## Finding the pressure at which RuO2 (rutile) reaches a target mean nearest-neighbour distance

At which pressure does the mean nearest-neighbour distance of RuO2 (rutile) reach 1.8637 Å, within 0.0010 Å? We answer this with GFN1-xTB calculations in tblite. Only a fixed set of settings can be used. These are 0, 3, 6 and 9 GPa.

We start at 6 GPa. The result is 1.8716 Å.

The last run gives a value that is too high. The next setting follows from the fact that pressure usually brings the atoms closer together. It is 9 GPa, and it gives 1.8642 Å. It is within the tolerance. So two runs were enough to reach the target.